We want to find the biaxial strain in the (001) plane at which K2TaNbO6 (Amm2) has a mean nearest-neighbour distance of 2.1129 Å, give or take 0.0020 Å. To get there we run PET-MAD-S 1.6 calculations in UPET. The list of possible settings is short: -1.5, -0.75, 0, +0.75 and +1.5 %. Nothing outside that list can be run.

We begin at 0 %, which gives 2.1024 Å. Here the physics tells us where to go: stretching a crystal usually moves its atoms apart. Our value is too low, so we step to +1.5 % and get 2.1252 Å. A straight line through the last two runs reaches the target at about +0.69 %. The nearest setting we can use is +0.75 %, and it gives 2.1134 Å. This is close enough to 2.1129 Å, and we can stop after three runs.